For La2O3 (P-3m1), the strain along [0001] under uniaxial stress was sought at which the transverse strain equalled -0.524 % to within 0.050 %. All runs used PBE+D3(BJ) in SIESTA. Only the settings -2, -1, +1 and +2 % were available for runs.

Run one was done at -2 % and gave 0.527 %. Because a crystal that is stretched in one direction usually shrinks across it, and because the value so far was too high, the search continued with -1 %. This run gave 0.254 %. A linear estimate from the last two results put the target at about +1.8 %. The run was made at +2 %, the closest setting, and gave -0.490 %. The tolerance was met, and the search ended here.